## Matching a target formation energy within crystals of three elements

Using PBEsol in Quantum ESPRESSO, the formation energy was computed candidate by candidate to find, among 9 crystals of three elements, one at -0.366 eV/atom within 0.030 eV/atom.

The table below gives the known mean atomic mass of each candidate.

```
candidate           mean atomic mass (u)
Cr3Mo3Si2 (R32)                    62.50
Ru4GeSn3 (R3)                     104.13
NbMoSi4 (Amm2)                     50.20
YTi3N4 (Pm-3m)                     36.07
NaGaS2 (I4/mcm)                    39.21
Li4PbN2 (I4_1/amd)                 37.57
InAgS2 (P3m1)                      71.70
VBeN2 (P6_3/mmc)                   21.99
AgAu2Sn (Amm2)                    155.13
```

For crystals of three elements, earlier results indicated that the formation energy was mostly higher when the mean atomic mass was higher. The choice of candidates followed this trend.

1. First, -0.335 eV/atom was obtained for Cr3Mo3Si2.
2. The result exceeded the target, so a candidate with a lower mean atomic mass was calculated next. For NbMoSi4, with 50.20 u, the result was -0.357 eV/atom.

This crystal was accordingly the one sought, and no further candidates were examined after two runs.